The task is to find the strain along [100] under uniaxial stress at which the volume per atom of Zn4TeSe2S (Pmm2) reaches 23.690 Å³, within 0.020 Å³, using Stillinger-Weber calculations in LAMMPS. The available settings were limited to -2, -1, 0, +1 and +2 %.

At 0 %, the first run yields 23.599 Å³.

With the value too low, the choice of the next setting follows from the fact that stretching a crystal usually gives it more volume. It is +1 %, with a result of 23.682 Å³.

Here the target of 23.690 Å³ is met within the tolerance, after two runs in total.